To find an elastic constant C12 of 191 GPa within 6 GPa among 12 crystals of space group R-3m, the candidates are calculated one by one with PET-OMAD-S in UPET 0.3.1. The mean nearest-neighbour distance of the candidates, as obtained in earlier calculations, is summarised in the following table.

| candidate | mean nearest-neighbour distance (Å) |
|---|---|
| Zr3Hf2N5 | 2.2464 |
| VMoC2 | 2.0954 |
| NaPt4Sb2 | 2.6954 |
| B6Bi | 1.8145 |
| LiPt2S3 | 2.4131 |
| Sn4TeS3 | 2.9108 |
| CuInS2 | 2.2300 |
| CuSbS2 | 2.5677 |
| CdPb3Te4 | 3.1433 |
| MgPb3S4 | 2.8304 |
| V2O3 | 1.7579 |
| LiMoSe2 | 2.5848 |

Among crystals of space group R-3m, a larger mean nearest-neighbour distance mostly goes with a smaller value of elastic constant C12, according to earlier results. The search makes use of this.

The first candidate is Sn4TeS3, with an elastic constant C12 of 28 GPa. To raise the value, the next candidate is B6Bi, with a smaller mean nearest-neighbour distance of 1.8145 Å. Its result is 126 GPa. The result lies below the target. The search therefore moves to V2O3, whose mean nearest-neighbour distance is smaller at 1.7579 Å, and obtains 190 GPa. This crystal fulfils the condition, which concludes the search.